Crystals that contain copper screened for a target maximum zone-centre phonon frequency without LO shift

The task is to find, among 14 crystals that contain copper, one whose maximum zone-centre phonon frequency without LO shift equals 420.2 cm⁻¹ within 10.0 cm⁻¹. Calculations with MACE-MPA-0 in MACE are done one candidate at a time. The mean atomic mass requires no new calculation. The table shows it for every candidate.

```
candidate    structure  mean atomic mass (u)
NiCuSn2           P3m1                    90
Cu2PS4           I-42m                    41
Al2CoCuRu2        Cmmm                    63
MgZnCu2O4         Pmmm                    35
NiCuPt            P3m1                   106
ZnIn4CuO8        F-43m                    51
Ti4Cu3Ir        P4/mmm                    72
CoNi6Cu         P4/mmm                    59
NiCu5O8           R-3m                    36
CoCu3             Imm2                    62
Co2Cu3O5          R-3m                    39
AlFe2Cu           Pmmm                    51
Cu3Au3Sn5Sb       P3m1                   125
Al2CoCu           P4mm                    44
```

Among crystals that contain copper, a higher mean atomic mass mostly goes with a lower maximum zone-centre phonon frequency without LO shift. We use this to guide the search.

The starting candidate is MgZnCu2O4. The value obtained is 458.1 cm⁻¹. The value is too high. A higher mean atomic mass is called for, so Al2CoCu comes next (44 u). The result is 319.4 cm⁻¹. A straight line through the two latest results suggests a mean atomic mass of about 37 u. Since NiCu5O8 lies nearest, at 36 u, it is calculated next. The value is 536.9 cm⁻¹. This is too high. The next candidate should have a higher mean atomic mass. We take Cu2PS4, with a mean atomic mass of 41 u. It gives 425.7 cm⁻¹. This crystal meets the requirement, and the search ends.